Which of 12 films that contain selenium has a surface energy of 0.21 J/m², within 0.02 J/m²? We calculate the surface energy one candidate at a time with PBEsol in GPAW. Previously calculated mean nearest-neighbour distances of the candidates are given below.

| candidate | crystal structure | film | mean nearest-neighbour distance (Å) |
|---|---|---|---|
| GeSe2(010) | Fdd2 | 15.7 Å | 2.381 |
| CsKSe(110) | half-Heusler | 8.5 Å | 3.364 |
| Cd3Te2Se(010) | Imm2 | 6.7 Å | 2.671 |
| Bi2SeO2(100) | I4/mmm | 3.9 Å | 2.265 |
| NbPSe(100) | Immm | 3.4 Å | 2.411 |
| SnPb2TeSe2(010) | Imm2 | 9.3 Å | 2.937 |
| TlCuSe2(110) | I-42d | 8.3 Å | 2.415 |
| Ge2SnTe2Se(010) | Cm | 4.2 Å | 2.776 |
| RbLiSe(100) | P4/nmm | 20.5 Å | 2.846 |
| AlCdAsSe(11-20) | R3m | 4.1 Å | 2.436 |
| Pb2SeS(110) | P4/mmm | 6.0 Å | 2.708 |
| MgCdSe2(11-20) | R-3m | 5.9 Å | 2.687 |

Earlier results for films that contain selenium show that a larger mean nearest-neighbour distance mostly goes with a lower surface energy, which guides the choice.

The calculation begins with RbLiSe(100) and yields 0.38 J/m². To lower the result, the next candidate has a larger mean nearest-neighbour distance: SnPb2TeSe2(010) at 2.937 Å, yielding 0.24 J/m². Too high. A larger mean nearest-neighbour distance is needed, so CsKSe(110) (mean nearest-neighbour distance 3.364 Å) is calculated, giving 0.20 J/m². This crystal fulfils the requirement, and the search is complete after three runs.